We search 13 crystals that contain cadmium for an effective hole mass of 0.55 mₑ, allowing a tolerance of 0.04 mₑ. Each candidate is treated individually with VASP at the mBJ level. Prior to these calculations, all structures had been relaxed using PBEsol. Previously calculated values of the band gap are available for all candidates and are reported in the table that follows.

| candidate | structure | band gap (eV) |
|---|---|---|
| Mg3ZnCd4Te8 | I-4m2 | 2.312 |
| TiCdH2O4 | Pm | 3.476 |
| CdGeN2 | R-3m | 1.322 |
| Cd4TeSeS2 | P3m1 | 1.176 |
| ZnCd3Se2S2 | Pm | 2.155 |
| MgZn4CdO6 | P3m1 | 1.631 |
| Cd4Te3Se | P-43m | 1.714 |
| ZnCd3Te2Se2 | Pm | 1.656 |
| Al3InCd2Se8 | C2 | 2.672 |
| MgZnCd2S4 | P3m1 | 2.903 |
| Zn2CdS3 | P3m1 | 2.970 |
| Cd2SeSO8 | Amm2 | 5.054 |
| Cd2HgSe3 | I-4m2 | 1.223 |

Within crystals that contain cadmium, a larger band gap has mostly been found together with a larger effective hole mass in previous results, and this observation informs which candidate is examined next.

For the first candidate, Cd4Te3Se, the calculation yields 0.32 mₑ. With the result too low, ZnCd3Se2S2 is selected for its larger band gap (2.155 eV). Its calculated value is 0.52 mₑ. Its result meets the target of 0.55 mₑ, so this is the crystal that was looked for.